Among 12 crystals that contain aluminium, the task is to find one with a Young's modulus of 221.3 GPa, within 7.0 GPa. Candidates were run with SevenNet-0 in SevenNet, one by one.

For reference, here is the formation energy of every candidate, taken from previous calculations.

| candidate | formation energy (eV/atom) |
|---|---|
| LaTiAl2O6 (P-3m1) | -2.932 |
| AlGa3In2N6 (P3m1) | -0.405 |
| Al2Ga2SnO8 (C2/m) | -2.281 |
| AlAg (R-3m) | -0.066 |
| AlFeCo2 (Heusler) | -0.395 |
| LaAl3Hg (I4mm) | -0.412 |
| AlGa2AsP2 (Cm) | -0.478 |
| NbAlO4 (P2_1/c) | -2.600 |
| Al6SbAsP4 (Cm) | -0.516 |
| ScAl4GaN6 (P3m1) | -1.296 |
| Al4SbAs2P (P3m1) | -0.420 |
| Al2Ga9InN12 (Cm) | -0.615 |

Earlier results for crystals that contain aluminium show that those with a higher formation energy mostly have a lower Young's modulus. This guides the choice of the next candidate.

A first calculation for AlFeCo2 yields a Young's modulus of 165.5 GPa. Too low, so we looked for a lower formation energy. The choice is ScAl4GaN6, whose formation energy is -1.296 eV/atom, and the result is 217.3 GPa. The calculation for ScAl4GaN6 gives 217.3 GPa, which meets the target of 221.3 GPa. In total the search used two runs.